### Tuning the mean nearest-neighbour distance of Sr4PdPb (Pmn2_1): a search over strain along [010] under uniaxial stress

To find the strain along [010] under uniaxial stress giving Sr4PdPb (Pmn2_1) a mean nearest-neighbour distance of 3.2039 Å (tolerance 0.0010 Å), a series of PET-MAD-S 1.6 calculations was carried out in UPET. The settings open to calculation are limited to -3.6, -2.4, -1.2 and 0 %.

The initial calculation, at 0 %, returns 3.2204 Å. At this stage the result is too high. It is known that stretching a crystal usually moves its atoms apart, so the search moved to -2.4 %, which gave 3.2045 Å. This lies within the tolerance, so the search ends here.